We want the strain along [1-100] under uniaxial stress at which GaInSb2 (P3m1) has a transverse strain of 0.4 %, give or take 0.1 %. I used PET-OMAD-S in UPET 0.3.1 to find it. The settings available to me are -3, -1.5, +1.5 and +3 %, and nothing in between.

At +1.5 %, the first result is −0.4 %. Right now the value is too low. Since a crystal that is stretched in one direction usually shrinks across it, I moved to −1.5 %. The value there is 0.4 %. That is within the tolerance, so the search stops here.